The task was to find the biaxial strain in the (001) plane that brought the mean nearest-neighbour distance of CuBiSeCl2 (Cmcm) to 2.609 Å, within 0.001 Å. Each run was an r2SCAN+D3(BJ) calculation done in VASP. We restricted ourselves to 0, +0.8, +1.6 and +2.4 %, because no calculations could be carried out at any other setting.

At +0.8 %, the first calculation gave 2.607 Å. Too low. One run did not tell us the direction, so we made a second one at 0 % and got 2.612 Å. The results for 0 % and +0.8 % lay on either side of the target of 2.609 Å, but each was outside the tolerance. Because 0 % and +0.8 % were adjacent settings, the search stopped here. The nearest result came from +0.8 %, at 2.607 Å. Interpolating linearly, we found that the target would be met at about +0.48 %.